## Finding a crystal with a required shear modulus among crystals that contain silicon

In this example we ask which of 10 crystals that contain silicon has a shear modulus of 60.7 GPa, within 4.0 GPa. The shear modulus is calculated for one candidate at a time, using HISS in the unnamed code.

The table below lists the mean nearest-neighbour distance of each candidate, as known from earlier calculations.

| candidate | structure | mean nearest-neighbour distance (Å) |
|---|---|---|
| MgAg2SiSe4 | I-42m | 2.410 |
| MgCuAgSiSe4 | I-4 | 2.382 |
| BaMgSi3 | I-4m2 | 2.804 |
| SiGeSn2O8 | I-4m2 | 1.736 |
| CaSiO3 | cubic perovskite | 1.923 |
| HfZn2SiO6 | R3 | 1.850 |
| NiSi2 | fluorite | 2.316 |
| Cd2Si | antifluorite | 2.776 |
| Mg3ZnSi2 | Pn-3m | 2.696 |
| HfTa2SiC4 | P3m1 | 2.004 |

Among crystals that contain silicon, a larger mean nearest-neighbour distance has mostly gone together with a lower shear modulus in earlier results. This helps us decide which candidate to try next.

1. A first calculation is made for Cd2Si. The result is 28.2 GPa.
2. The result lies below the target. We therefore turn to MgAg2SiSe4, which has a smaller mean nearest-neighbour distance of 2.410 Å, and obtain 17.2 GPa.
3. This is a step in the wrong direction, although the rule of thumb suggested otherwise. The mean nearest-neighbour distance is clearly not all that counts, as the case of MgAg2SiSe4 shows. We are below the target, so we look for a smaller mean nearest-neighbour distance. The choice falls on HfTa2SiC4, with 2.004 Å, which gives 76.5 GPa.
4. The result exceeds the target. Following the rule of thumb, we move to a larger mean nearest-neighbour distance and calculate NiSi2, whose mean nearest-neighbour distance is 2.316 Å. The result is 59.2 GPa.

With this result we have found the crystal we were looking for, and no further candidates need to be examined.